Which of 12 crystals with the Heusler structure that contain rhodium has a Fermi velocity of 8.50 ×10⁵ m/s, to within 0.30 ×10⁵ m/s? To answer this, the Fermi velocity is calculated candidate by candidate with PBE, using VASP 6.6.1. The candidates are listed below together with their mean atomic mass, which is known beforehand.

```
candidate  mean atomic mass (u)
Al2CuRh                    55.1
Al2RhIr                    87.3
MnRh2Sn                    94.9
LiGa2Rh                    62.3
LuMnRh2                   108.9
Cd2AgRh                   108.9
Zn2RhRu                    83.7
MgRh2Sn                    87.2
Cd2RhW                    127.9
LiAl2Rh                    41.0
NiRh2Sn                    95.8
MnRh2Ge                    83.3
```

The choice of candidate follows a trend seen in earlier results for crystals with the Heusler structure that contain rhodium: where the mean atomic mass is higher, the Fermi velocity is mostly lower. As the first candidate we take MnRh2Sn. Its Fermi velocity comes out at 4.24 ×10⁵ m/s. Since the result lies below the target, we turn to a crystal with a lower mean atomic mass, namely Al2CuRh at 55.1 u. It gives 8.44 ×10⁵ m/s. With this value inside the tolerance, the crystal sought has been found, and the search ends after two runs.